### Screening crystals that contain caesium for a given formation energy

Using the unnamed code with PBE, we calculate the formation energy of one candidate at a time until one of the 8 crystals that contain caesium comes within 0.100 eV/atom of −1.514 eV/atom. Earlier calculations provide the mean nearest-neighbour distance for all candidates, listed here.

```
candidate    structure  mean nearest-neighbour distance (Å)
CsYMg8            C2/m                               3.1731
CsKSn4Cl10        I422                               2.7728
CsGaBrF2          Imm2                               2.3216
CsLuAg8Sb4        C2/m                               2.9025
CsGaF4           I-4m2                               2.0234
CsLiMoO4         F-43m                               2.0482
CsTlSnF6          P3m1                               2.2121
Cs4NbBiBr12       R-3m                               2.9346
```

We can use what is known about crystals that contain caesium. In earlier results, those with a larger mean nearest-neighbour distance mostly had a higher formation energy, and we choose the next candidate accordingly.

1. We start with CsLiMoO4. Its formation energy is −2.206 eV/atom.
2. To bring the result up, we pick a crystal with a larger mean nearest-neighbour distance, namely CsGaBrF2 at 2.3216 Å. The calculation gives −2.089 eV/atom.
3. That is too low, so we turn to a crystal with a larger mean nearest-neighbour distance: CsKSn4Cl10, with 2.7728 Å. It gives −1.322 eV/atom.

After three runs, the search ends without a match. The results so far, together with the rule that guided the search, place the wanted crystal at a mean nearest-neighbour distance between 2.3216 Å and 2.7728 Å, but none of the untried candidates falls in that range. The closest result was that of CsKSn4Cl10, at −1.322 eV/atom.